The aim was to find, among 11 crystals that contain oxygen, one whose exciton binding energy is 0.99 eV to within 0.04 eV, calculating candidates one after another with HSE06+BSE in VASP. Before the calculations, the structures were relaxed with a different method, PBEsol.

From earlier calculations, the candidates have the following values of energy of the first bright exciton.

\begin{tabular}{lrr}
\hline
candidate & structure & first bright exciton (eV) \\
\hline
HfTiO4 & P2\_1/m & 4.12 \\
MgTa2O6 & C2/m & 4.86 \\
MgSc2HfO6 & R3 & 5.47 \\
MgV2O6 & C2/m & 2.55 \\
MgNb2O6 & C2/m & 4.43 \\
LiO & C2/m & 4.15 \\
LiTaO3 & R3c & 4.89 \\
Mg2GeO4 & I-42d & 4.41 \\
KTaO3 & R-3 & 4.65 \\
MgHfAl2O6 & R3 & 6.18 \\
ZrHfO4 & P2\_1/m & 5.18 \\
\hline
\end{tabular}

Earlier results for crystals that contain oxygen show that those with a higher energy of the first bright exciton mostly have a smaller exciton binding energy, which guides the choice among these candidates. For KTaO3, the first candidate, the exciton binding energy is 1.65 eV. Too high, so a higher energy of the first bright exciton was needed next. ZrHfO4, with an energy of the first bright exciton of 5.18 eV, yields 0.97 eV. With this the target of 0.99 eV is met within the tolerance, and this crystal is the answer.